Screening crystals of space group Im-3 by mean nearest-neighbour distance

Here we search among 10 crystals of space group Im-3 for one with a mean nearest-neighbour distance of 2.5165 Å, within 0.0200 Å. Each candidate is calculated in turn with PET-MAD-S 1.6 in UPET. For every candidate we already know the mean atomic mass, given in the following table.

```
candidate,mean atomic mass (u)
LaOs4Sb12,139
LaRu4P12,54
CoP3,38
LaOs4Bi12,200
IrSb3,139
LaOs4As12,106
CoSb3,106
NbAl12,32
RhSb3,117
LaOs4P12,75
```

Previous results for crystals of space group Im-3 point to a simple trend, in which those with a higher mean atomic mass mostly also have a larger mean nearest-neighbour distance. The choice of candidates follows this trend. The first candidate is LaOs4P12, and its mean nearest-neighbour distance comes out as 2.3768 Å. Too low, so we move to a higher mean atomic mass and try RhSb3 (117 u). Its result is 2.6289 Å. The result is above the target, so we pick a crystal with a lower mean atomic mass. LaOs4As12, at 106 u, gives 2.5141 Å. This is the crystal we were looking for, and the search ends here.